### Matching a set ionisation energy within films with (001) faces

To find which of 10 films with (001) faces reaches an ionisation energy of 6.60 eV within 0.08 eV, the ionisation energy is calculated for one candidate after another with PBEsol in VASP 6.6.1.

The table lists the mean nearest-neighbour distance of every candidate, taken from earlier calculations.

| candidate | crystal structure | film | mean nearest-neighbour distance (Å) |
|---|---|---|---|
| TiMoN2O2(001) | C2/m | 18.9 Å | 1.8426 |
| Ti3O5(001) | Cmcm | 5.0 Å | 1.8528 |
| SrS(001) | rock salt | 12.0 Å | 2.9528 |
| PdPtSe4(001) | P2_1/c | 5.9 Å | 2.3756 |
| NaPF6(001) | Fm-3m | 11.7 Å | 1.7034 |
| RbLiF2(001) | C2/c | 7.7 Å | 2.0297 |
| SnO2(001) | P4_2/mnm | 8.0 Å | 2.0092 |
| NaAgCl2(001) | – | 11 Å, Na at the surface | 2.7199 |
| Al4SiO8(001) | C2/m | 7.4 Å | 1.7776 |
| LiAlO2(001) | P4_12_12 | 11.0 Å | 1.7716 |

Earlier results for films with (001) faces show that those with a larger mean nearest-neighbour distance mostly have a lower ionisation energy. This guides the choice.

1. The first candidate is RbLiF2(001), with a calculated ionisation energy of 6.07 eV.
2. This is too low, so the next candidate has a smaller mean nearest-neighbour distance: Ti3O5(001), with 1.8528 Å. It gives 4.76 eV.
3. Against expectation, Ti3O5(001) moved the result away from the target. The mean nearest-neighbour distance is a rough guide only. To bring the value up, NaPF6(001) is taken next, with a smaller mean nearest-neighbour distance of 1.7034 Å. It gives 9.35 eV.
4. Joining the last two results by a straight line, the target corresponds to a mean nearest-neighbour distance near 1.7929 Å. Next is Al4SiO8(001), at 1.7776 Å, giving 6.61 eV.

The target value 6.60 eV is met by this crystal, and the search stops.